# Finding the share of In replaced by Al that gives In6SbAs3P2 (Cm) a chosen density

Using PET-MAD-S 1.6 in UPET, I searched for the share of In replaced by Al at which In6SbAs3P2 (Cm) has a density of 5.28 g/cm³, with a tolerance of 0.10 g/cm³. For this part of the report, the only settings that could be modelled were 0, 16.7, 66.7, 83.3 and 100 %.

The first run, at 16.7 %, gives 5.10 g/cm³. As the value is too low and the right direction is not yet known, the next run was at 0 %. It gives 5.34 g/cm³. This is within the tolerance, so the search ended here.